This report tracks a search for the share of Te replaced by Se that brings the lattice parameter a of BeTe (zinc blende) to 5.244 Å within 0.020 Å, using PBE+D3(BJ)+SOC in SIESTA. At present, runs can be done only at 0, 25, 50, 75 and 100 %.

The first result, at 100 %, is 5.142 Å. Result of the first run: too low, at the end of the range of settings. The search therefore continues on the one remaining side, with 50 %, which gives 5.337 Å.

A linear estimate from the last two runs puts the target near 74 %. We run at 75 %, the closest available setting, and get 5.244 Å. The target, 5.244 Å, is met within tolerance. Search complete.